A band gap of 2.24 eV, to within 0.10 eV, is sought among 12 crystals of space group P4/mmm that contain oxygen. One candidate at a time is calculated with r2SCAN in VASP 6.6.1.

Values of the formation energy are available for all candidates from earlier calculations. They are set out in the following table.

```json
[
  {"candidate": "La2LuAlO6", "formation energy (eV/atom)": -3.497},
  {"candidate": "LaAl2FeO6", "formation energy (eV/atom)": -2.732},
  {"candidate": "Sr2TiPbO6", "formation energy (eV/atom)": -2.630},
  {"candidate": "BaSrZr2O6", "formation energy (eV/atom)": -3.625},
  {"candidate": "Ba2ZrNbO6", "formation energy (eV/atom)": -3.389},
  {"candidate": "LaTaPb2O6", "formation energy (eV/atom)": -2.170},
  {"candidate": "LiLaTi2O6", "formation energy (eV/atom)": -3.333},
  {"candidate": "LiInO2", "formation energy (eV/atom)": -1.587},
  {"candidate": "NaCuO2", "formation energy (eV/atom)": -0.931},
  {"candidate": "KScSn2O6", "formation energy (eV/atom)": -2.087},
  {"candidate": "Sr3Hf2TiO9", "formation energy (eV/atom)": -3.632},
  {"candidate": "Ba2ScNbO6", "formation energy (eV/atom)": -3.413}
]
```

The choice is guided by earlier results for crystals of space group P4/mmm that contain oxygen, in which the band gap is mostly smaller where the formation energy is higher. A first calculation is made for Sr2TiPbO6, giving 0.65 eV. As the value lies below the target, Sr3Hf2TiO9 is selected, having a lower formation energy of -3.632 eV/atom. It gives 2.29 eV. The crystal looked for is thus identified, its result matching the target of 2.24 eV.